The question addressed is which of 12 crystals that contain tin has a band gap of 1.58 eV, within 0.10 eV. The band gap is calculated one candidate at a time with PW91 in FLEUR. The crystal structures had been relaxed with PBEsol before these calculations were made.

For all candidates, the mean atomic mass is known in advance. The values are given in the following table.

```
candidate           mean atomic mass (u)
MgSnN2 (P3m1)                      42.76
Cd2SnPb2Se5 (R3m)                 115.28
AgSnAs (P4_2/mmc)                 100.50
CoNi2Cu3Sn2 (Pm)                   75.55
Ba2TiSnO6 (Fm-3m)                  53.72
Si7Sn (P-4m2)                      39.41
GeSn (zinc blende)                 95.67
HfSnO4 (Cmmm)                      60.20
Ni3Sn (Fm-3m)                      73.70
BaSrTiSnO6 (I-4)                   48.75
Mg2TiSnO6 (R3)                     31.12
Hg3Sn (C2/m)                      180.12
```

In choosing candidates, use is made of earlier results for crystals that contain tin, in which a smaller band gap was mostly found where the mean atomic mass was higher.

A first calculation was made for Ba2TiSnO6, giving 2.94 eV. Since the result was too high, AgSnAs was chosen next for its higher mean atomic mass of 100.50 u. A value of 0.00 eV was obtained. A linear estimate from the last two results places the target near a mean atomic mass of 75.36 u. The closest remaining candidate is CoNi2Cu3Sn2, at 75.55 u, for which 0.00 eV was obtained. The value is too low. The search moves to a lower mean atomic mass. For HfSnO4, with 60.20 u, the result is 2.41 eV. Drawing a straight line through the last two results gives a mean atomic mass of about 65.49 u for the target. Among those left, Ni3Sn (73.70 u) is nearest, and it yielded 0.00 eV. At this stage the search is considered complete, with no crystal found. The results so far, read together with the search rule, point to a mean atomic mass between 60.20 u and 73.70 u. No untried candidate is located in that range. Of all the results, the one for HfSnO4 came closest, at 2.41 eV. The total effort amounted to five runs.